The task is to find, among 12 crystals that contain zinc, a crystal whose formation energy is -0.7424 eV/atom. A deviation of 0.0600 eV/atom is allowed. The calculations use r2SCAN in VASP 6.6.1, one crystal after another. Earlier calculations give the mean nearest-neighbour distance of each candidate. They are listed below.

| candidate | mean nearest-neighbour distance (Å) |
|---|---|
| MgZn3O4 (P-4m2) | 1.970 |
| ZnPd (P4/mmm) | 2.644 |
| ZnSn2Pb3Se6 (P4mm) | 2.782 |
| Zn3CdTe2S2 (Cmm2) | 2.470 |
| ZnSnO3 (I4/mcm) | 2.060 |
| Zn2CdTe3 (C222_1) | 2.681 |
| Mg2ZnO3 (P-6m2) | 2.007 |
| Zn4TeSe3 (P3m1) | 2.475 |
| HgZnTe2 (Cm) | 2.694 |
| ZnCd4HgTe3Se3 (Cm) | 2.665 |
| RbZn2BH2O3 (R32) | 1.634 |
| CaZnHgS3 (P3m1) | 2.473 |

To choose, we look at earlier results for crystals that contain zinc. There, a higher formation energy mostly goes with a larger mean nearest-neighbour distance. The first candidate is ZnCd4HgTe3Se3. Its formation energy comes out as -0.5605 eV/atom. We are too high. A crystal with a smaller mean nearest-neighbour distance should help. ZnPd has 2.644 Å and gives -0.5896 eV/atom. The value exceeds the target. Next is Zn4TeSe3, with a smaller mean nearest-neighbour distance, namely 2.475 Å. The calculation gives -0.7497 eV/atom. So this is the crystal we wanted. The search took three runs.